GaAs (zinc blende): density against share of As replaced by N

Which share of As replaced by N brings the density of GaAs (zinc blende) to 5.947 g/cm³? We accept results within 0.040 g/cm³. Each run is done with SIESTA at the PBEsol level. The list of possible settings is fixed: 0, 25, 50, 75 and 100 %. Runs at other settings are not possible.

At 25 %, the first calculation gives 5.437 g/cm³. We are below the target. With one point the direction is unclear, so the next run is at 75 %. It yields 5.844 g/cm³.

Not far enough yet. Continuing in the same direction, we try 100 %. This gives 6.033 g/cm³. 75 % and 100 % are neighbours among the available settings. Their results bracket the target of 5.947 g/cm³. Neither result is close enough. The better of the two is 100 %, which gives 6.033 g/cm³. On a straight line between them, the target would sit at about 89 %.